The pressure at which MgZnSe2 (R-3m) reaches a chosen volume per atom

At which pressure does the volume per atom of MgZnSe2 (R-3m) reach 18.83 Å³, within 0.02 Å³? To answer this I ran calculations with LDA in CP2K 2026.2. Only the settings 0, 0.5, 1 and 1.5 GPa can be run, and no values in between.

A first run at 0 GPa gave a value of 19.08 Å³. It is known that pressure lowers the volume per atom. As the value was too high, the next run used 0.5 GPa, and the result was 18.95 Å³. On a straight line through the two latest runs, the target falls at about 0.96 GPa. The run at 1 GPa, the closest available, gave 18.84 Å³. As this is within the tolerance, no further runs were needed. The search took three runs in total.

Below is a table of all the runs mentioned, kept in their original order.

| pressure (GPa) | volume per atom (Å³) |
|---|---|
| 0 | 19.08 |
| 0.5 | 18.95 |
| 1 | 18.84 |